Here is how I searched 9 films with (11-20) faces that contain phosphorus for an ionisation energy of 5.17 eV, within 0.04 eV. The runs used PBEsol in VASP 6.6.1, one candidate at a time. From earlier calculations, the candidates have the following mean nearest-neighbour distances.

| candidate | crystal structure | film | mean nearest-neighbour distance (Å) |
|---|---|---|---|
| GaInP2(11-20) | P3m1 | 4.0 Å | 2.3387 |
| Ga3AsP2(11-20) | P3m1 | 3.9 Å | 2.3090 |
| Al2Ga4BiSbP4(11-20) | – | 8 Å, Bi at the surface | 2.3921 |
| Al2GaAs2P(11-20) | P3m1 | 5.9 Å | 2.3937 |
| AlGaSbP(11-20) | P3m1 | 16.4 Å | 2.4310 |
| GaInSbP(11-20) | P3m1 | 4.2 Å | 2.4308 |
| In3Sb2P(11-20) | P3m1 | 4.5 Å | 2.6404 |
| AlGa4AsP4(11-20) | R3m | 7.8 Å | 2.3427 |
| AgBiPI(11-20) | R3m | 4.1 Å | 2.5516 |

For films with (11-20) faces that contain phosphorus, earlier results show a clear trend. A larger mean nearest-neighbour distance usually means a lower ionisation energy. So I picked candidates with that in mind.

Al2Ga4BiSbP4(11-20) came first, with a result of 4.82 eV. The result was below the target. So I went to a smaller mean nearest-neighbour distance and chose Ga3AsP2(11-20) (2.3090 Å). That gave 5.45 eV. Drawing a straight line through the last two points gives a mean nearest-neighbour distance of roughly 2.3459 Å. AlGa4AsP4(11-20), at 2.3427 Å, is the nearest one left. It gave 5.35 eV. The search came up empty after three runs. For a target of 5.17 eV, the results and the search rule say the mean nearest-neighbour distance should lie between 2.3427 Å and 2.3921 Å. No untried candidate does. AlGa4AsP4(11-20) was the closest, at 5.35 eV.